At what biaxial strain in the (10-10) plane does the minimum direct gap of CaSb2O6 (P-31m) come to 3.690 eV (within 0.007 eV)? To find out, we ran r2SCAN calculations in VASP. These calculations start from structures that had already been relaxed with PBEsol. The available settings are 0, +0.8, +1.6 and +2.4 %, and no others can be run.

The first run, at +2.4 %, gives 3.628 eV. With the first run at one end of the range and its value too low, the remaining choices all lie on one side. Running +0.8 % gives 3.704 eV. Since the target falls between +0.8 % and +2.4 %, the next run is at +1.6 %, in between. The result is 3.670 eV. Neither +0.8 % nor +1.6 % gets within the tolerance, even though the target of 3.690 eV lies between their results and no other setting sits between them. +0.8 % comes closest with 3.704 eV. Drawing a straight line between the two results gives about +1.13 % for the target.